This search runs through 10 crystals that contain vanadium, one rev-vdW-DF2 calculation in VASP at a time, until a maximum atomic spin moment of 0.656 μB, within 0.040 μB, turns up. The atomic positions and cell shapes are relaxed beforehand with PBE+D3(BJ). From earlier calculations, the density of states near the Fermi level of each candidate is known. The values are as follows.

```
candidate  structure  DOS within 0.2 eV of the Fermi level (states/eV per atom)
VSe2       CdI2 type                                                        0.8
VSn2Se6        P-3m1                                                        0.4
VReSe4         P-6m2                                                        0.9
VMoSeS3         P3m1                                                        0.3
VWSe2S2         P3m1                                                        0.3
VCrS4          P-6m2                                                        0.4
VSnSe4         P-3m1                                                        0.4
VMoSe4         P-6m2                                                        0.3
VReSeS3         P3m1                                                        0.8
VS2         P6_3/mmc                                                        0.6
```

Earlier results for crystals that contain vanadium show that those with a higher density of states near the Fermi level mostly have a smaller maximum atomic spin moment. This trend guides the choice of candidates.

The first candidate is VReSeS3, and its maximum atomic spin moment comes out at 0.438 μB. The result falls short. The next candidate, VS2, has a lower density of states near the Fermi level of 0.6 states/eV per atom and yields 0.671 μB. This crystal fits the target, and the search finishes after two runs.